For GaInAg2Se4 (I-4), the goal is a band gap of 0.73 eV within 0.02 eV, and r2SCAN calculations in VASP are used to find the thickness of a film with (100) faces that achieves it. Runs were possible at 6, 9, 12 and 15 Å and at no other settings, which limits the question to these points.

At 9 Å, the initial run gives 0.90 eV. Since the value is too high and one point gives no direction, we try 6 Å next, which yields 0.97 eV.

Reversing direction after the last step moved away from the target, a run at 12 Å gives 0.74 eV. That is close enough to the target of 0.73 eV, and the search is complete after three runs.